## Which of the crystals of the CsCl type that contain gold has the wanted lattice parameter a

We look for a crystal among 16 crystals of the CsCl type that contain gold with a lattice parameter a of 3.38 Å. A result within 0.02 Å counts. Each candidate is calculated on its own with PET-OMat-S in UPET.

Below is the known mean atomic mass for each candidate.

```
candidate  mean atomic mass (u)
YAu                       142.9
CdAu                      154.7
TmAu                      182.9
LiAu                      102.0
LuAu                      186.0
RbAu                      141.2
TiAu                      122.4
BeAu                      103.0
MnAu                      126.0
AuPd                      151.7
AgAu                      152.4
InAu                      155.9
ZrAu                      144.1
ZnAu                      131.2
MgAu                      110.6
HfAu                      187.7
```

Among crystals of the CsCl type that contain gold, a higher mean atomic mass mostly goes with a larger lattice parameter a. This is known from earlier results. It guided my choice.

1. First we calculate AuPd. It gives 3.22 Å.
2. The value is too low, so the next crystal needs a higher mean atomic mass. We try InAu (155.9 u) and get 3.51 Å.
3. The value is too high, so the next crystal needs a lower mean atomic mass. We try AgAu (152.4 u) and get 3.30 Å.
4. This is too low. So we pick a crystal with a higher mean atomic mass: CdAu, with 154.7 u. It gives 3.39 Å.

This is within the tolerance. So this crystal is the one, found after four runs.